The target is a mean nearest-neighbour distance of 1.85 Å, with a tolerance of 0.02 Å. The candidates are 11 crystals that contain carbon. The mean nearest-neighbour distance comes from PBEsol calculations in Quantum ESPRESSO 7.5, one crystal at a time.

The mean atomic mass of each candidate is already known and listed below.

```
candidate         mean atomic mass (u)
Ta2CrC3 (Immm)                      75
Sc3CoC4 (Immm)                      30
Fe3Ni3C2 (C2)                       46
GeC5 (P3m1)                         22
Hf7TiC5 (Cm)                       104
Ta3Nb3CN5 (P4mm)                    75
HfC (rock salt)                     95
ZrNbCN (P4mm)                       53
ZrC (R3m)                           52
ZrTi2WC4 (R-3m)                     52
Zr6As5C (C2/m)                      78
```

For crystals that contain carbon, the mean atomic mass and the mean nearest-neighbour distance mostly rise together. Earlier results show this. The choice of the next candidate follows it.

ZrTi2WC4 is calculated first. It gives 2.18 Å. Too high. GeC5 is chosen next for its lower mean atomic mass of 22 u. The result is 1.59 Å. By a straight line through the last two results, the target lies at a mean atomic mass of about 35 u. Among those not yet calculated, Sc3CoC4 is closest, with 30 u. Its result is 1.86 Å. The crystal meets the target. No further candidates are needed.